Searching over the strain along [100] under uniaxial stress for a wanted mean nearest-neighbour distance in GaCuAg5Sn (Pmm2)

The aim is to find the strain along [100] under uniaxial stress at which GaCuAg5Sn (Pmm2) has a mean nearest-neighbour distance of 2.8350 Å, to within 0.0006 Å. The runs use PBE in VASP 6.6.1. Keep in mind that runs are restricted to -0.75, 0, +0.75 and +1.5 %.

The search begins at 0 %, with a result of 2.8410 Å. So far the result is too high. We know that stretching a crystal usually moves its atoms apart. That points to -0.75 %, which gives 2.8352 Å. That is within the tolerance, so the search stops here.